The task is to pick from 10 crystals that contain cadmium the one whose mean nearest-neighbour distance comes within 0.0400 Å of 2.2046 Å. Calculations with CHGNet 0.3.0 in the chgnet package are run for one candidate at a time.

The table below gives the mean atomic mass of each candidate, which is known in advance.

```
candidate	structure	mean atomic mass (u)
BaCd	CsCl type	124.9
CdSnO2	P4/mmm	65.8
MgCd2CoO4	R3m	46.5
Cd4P6ICl	C2	66.5
Sc4CdPb	P-6m2	83.2
MgCdSn4O6	P3m1	59.0
Zn2CdO3	Cmc2_1	48.5
Mg2ZnCd4HgTe8	Imm2	111.6
Cd4Se3S	P-43m	89.8
CdTe	rock salt	120.0
```

Earlier results give a useful hint here. For crystals that contain cadmium, a higher mean atomic mass mostly goes together with a larger mean nearest-neighbour distance, so we can use the mean atomic mass of each candidate to guide the choice. Beginning with MgCd2CoO4, we find 2.0463 Å. The value lies below the target, so the next candidate should have a higher mean atomic mass. We take MgCdSn4O6, with 59.0 u, and obtain 2.1820 Å. The result meets the condition, so this is the crystal sought, found after two runs.